**Finding a target pressure for Sc (fcc) by varying the volume per atom**

Using RPBE in VASP, we calculate the pressure of Sc (fcc) at several settings of the volume per atom, looking for the one that gives 5.8 GPa within 0.6 GPa. Runs are available at 22.707, 23.086, 23.739, 24.771, 25.803, 26.835, 27.867 and 28.9 Å³ and at no other settings.

To begin, we try 25.803 Å³. The result is 0.0 GPa.

The result is too low, and a smaller volume means a higher pressure. Following that, we choose 24.771 Å³ for the next run and obtain 2.1 GPa.

A straight line through the last two runs reaches the target at about 22.95 Å³. The nearest available setting is 23.086 Å³, which gives 6.1 GPa.

This result is close enough to the target, so the search stops after three runs.